Which pressure gives Sr3Nb2S7 (C2/m) the wanted density

To find the pressure at which the density of Sr3Nb2S7 (C2/m) is 3.930 g/cm³, within 0.005 g/cm³, I ran a series of calculations with r2SCAN in the unnamed code. Runs are possible only at 0, 0.5, 1, 1.5 and 2 GPa, so that is the set of settings to choose from.

My starting point was 0.5 GPa, and the result there was 3.956 g/cm³.

Since the value was too high and pressure raises the density, the sensible next step was 0 GPa. It gave 3.930 g/cm³.

Since this lies within the tolerance, the search was complete after two runs.